# Tuning the mean nearest-neighbour distance of Pb (bcc) through the share of Pb replaced by Ag

In this exercise we ask at which share of Pb replaced by Ag the mean nearest-neighbour distance of Pb (bcc) reaches 3.249 Å, within 0.030 Å. We answer the question with SevenNet-l3i5 calculations in SevenNet. For this task, the runs have been set up at 0, 25, 50, 75 and 100 % and at no other settings.

We begin with a run at 50 %, which gives 3.192 Å. Because the result is too low and a single run says nothing about the direction, we add a run at 75 %. The result is 3.004 Å. Since the last step made things worse, we turn around and go to 25 %, obtaining 3.330 Å. No available setting meets the target of 3.249 Å. It lies between the results for the neighbouring settings 25 % and 50 %, yet both miss it by more than the tolerance allows. Of these, 50 % comes closest with 3.192 Å, while linear interpolation between them places the target at roughly 40 %.